## The mean nearest-neighbour distance of crystals that contain tellurium and the selection of a candidate

Among 12 crystals that contain tellurium, one was sought whose mean nearest-neighbour distance came to 3.04 Å, to within 0.03 Å. The candidates were calculated one by one with r2SCAN+D3(BJ), using VASP. For every candidate, the mean atomic mass had been known beforehand. The values are given below.

| candidate | mean atomic mass (u) |
|---|---|
| SnTeS (P3m1) | 93 |
| Bi3SbTe6 (Cm) | 151 |
| Ta2W2TeSe7 (Pm) | 117 |
| InBiTe3 (Cm) | 141 |
| Sb8TeSe5S6 (Pm) | 84 |
| Zr2Te3Se (Pm) | 107 |
| SiTeS (Ima2) | 63 |
| MoTeSe (Pm) | 101 |
| TeO2 (Aea2) | 53 |
| HfTeSe (C2/m) | 128 |
| VTe2 (P6_3/mmc) | 102 |
| HfTiTe2Se2 (Pm) | 107 |

Previous results had indicated that, among crystals that contain tellurium, a higher mean atomic mass usually meant a larger mean nearest-neighbour distance, and candidates were chosen with this in view.

The first crystal calculated was Ta2W2TeSe7. Its mean nearest-neighbour distance came out at 2.56 Å.

The result fell short of the target, and a candidate with a higher mean atomic mass was chosen, InBiTe3 at 141 u. This gave 2.99 Å.

A straight line through the last two results put the target at a mean atomic mass of about 144 u. Of the candidates left, Bi3SbTe6 came nearest, at 151 u, and it gave 3.06 Å.

It was thus the crystal that had been looked for, with a result matching the target of 3.04 Å.